## Crystals of the WC type: finding a crystal by its shear modulus

Task: pick out, from 9 crystals of the WC type, one with a shear modulus of 91 GPa (within 5 GPa). The shear modulus comes from PBE runs in CP2K, one crystal per run. Earlier calculations give the mean nearest-neighbour distance of each candidate. They are listed below.

```
candidate  mean nearest-neighbour distance (Å)
CuIr                                      2.67
NbP                                       2.55
WC                                        2.20
MoP                                       2.46
NbN                                       2.24
WN                                        2.20
WP                                        2.46
NbAs                                      2.65
ZrHf                                      3.17
```

For crystals of the WC type, earlier results link mean nearest-neighbour distance and shear modulus. Where the mean nearest-neighbour distance is larger, the shear modulus is mostly lower. That steers the search.

First up is MoP, with a result of 138 GPa.

That is too high. So we pick a crystal with a larger mean nearest-neighbour distance: NbAs, whose mean nearest-neighbour distance is 2.65 Å. It gives 96 GPa.

The search ends here. This crystal is the one.